The question is at which share of Mo replaced by In the lattice parameter a of Mo (bcc) reaches 3.160 Å, within 0.030 Å. I answer it with PBE calculations in VASP. Only the following settings can be run: 0, 25, 50, 75 and 100 %.

A first calculation at 75 % yields 3.512 Å.

The result lies above the target. To see which way the value moves, I made a second run at 25 %. It comes out at 3.236 Å.

A linear estimate from the last two points puts the target near 11 %. I ran the closest setting, 0 %, and got 3.163 Å.

The result is within tolerance of the target, so no further runs are needed. Total: three runs.